### Finding the right formation energy among crystals of three elements

Using GPAW 26.7.0 with r2SCAN, we calculate the formation energy of 13 crystals of three elements one at a time until one comes within 0.0900 eV/atom of −1.1381 eV/atom. For guidance, the table below gives the known mean atomic mass of every candidate.

```
candidate                  mean atomic mass (u)
NaSn2As2 (R-3m)                            82.1
HfTi3N2 (Amm2)                             58.4
TiVS4 (I4_1md)                             37.8
AlGa7As8 (Pm)                              69.7
AlIn5P6 (Cm)                               65.6
SiGePb (Cm)                               102.6
K3SbCl6 (Fm-3m)                            45.2
MgAl2O4 (spinel)                           20.3
Ba3Ge2Pb7 (C2/m)                          167.3
ScGaAg2 (Heusler)                          82.6
HfGeO3 (cubic perovskite)                  59.8
CrGe2S3 (Immm)                             48.9
GeSn4Pb7 (Cm)                             166.5
```

For crystals of three elements, a higher mean atomic mass has mostly gone along with a higher formation energy in earlier results. That trend guides which candidate to try. First up is GeSn4Pb7, which gives 0.1349 eV/atom. Too high, so a lower mean atomic mass is called for. The next choice is SiGePb, at 102.6 u, and it yields 0.2254 eV/atom. Contrary to expectation, SiGePb takes us further from the target. The mean atomic mass is evidently not the whole story, and the search continues. Since the result is above the target, the next candidate should have a lower mean atomic mass. We pick TiVS4 (37.8 u), which gives −1.1338 eV/atom. That makes it the crystal the search was after, and it ends after three runs.